Among 13 crystals of three elements, we look for one whose minimum direct gap equals 3.471 eV, within 0.100 eV, calculating one candidate after another with PBEsol in GPAW 26.7.0. All calculations use structures relaxed beforehand with PBE.

The mean atomic mass of each candidate is already known and appears in the table below.

| candidate | mean atomic mass (u) |
|---|---|
| AgBS2 (I-42d) | 45.7 |
| Sc3InO6 (R3) | 34.6 |
| Rb2Hf2O5 (P4/mmm) | 67.5 |
| KBiO2 (R-3m) | 70.0 |
| GaAl3N4 (Pm) | 25.8 |
| NaLiO (I4/mmm) | 15.3 |
| CsAgO (I4/mmm) | 85.6 |
| Mn2PBr (R-3m) | 55.2 |
| AlInP2 (R3m) | 50.9 |
| Si3CO8 (Fmm2) | 18.7 |
| NaBiS2 (Fdd2) | 74.0 |
| Si3GeO8 (P2/m) | 23.7 |
| Si2GeN4 (I-42d) | 26.4 |

The search draws on earlier results for crystals of three elements, which show that a higher mean atomic mass mostly comes with a smaller minimum direct gap.

1. First, we calculate AgBS2 and obtain 2.099 eV.
2. This is too low, so the next candidate has a lower mean atomic mass: Si3GeO8, at 23.7 u. It gives 3.485 eV.

This result meets the target: Si3GeO8 gives 3.485 eV, found after two runs.